Finding the share of Si replaced by Ge that gives SiPbC2 (P-4m2) a chosen lattice parameter c

The question is at which share of Si replaced by Ge the lattice parameter c of SiPbC2 (P-4m2) reaches 4.986 Å, within 0.006 Å. Calculations with PET-OMat-S in UPET 0.3.1 answer it. Runs are available only at 0, 25, 50, 75 and 100 %.

The search starts at 0 %. This gives 4.890 Å. The opening run used the extreme setting at one end. Its result was too low. So the search moves inward to 25 %. This gives 4.925 Å. A straight line through the last two points crosses the target at about 69 %. The run at 75 %, the nearest setting, gives 4.986 Å. That is within the tolerance, so no further run is needed.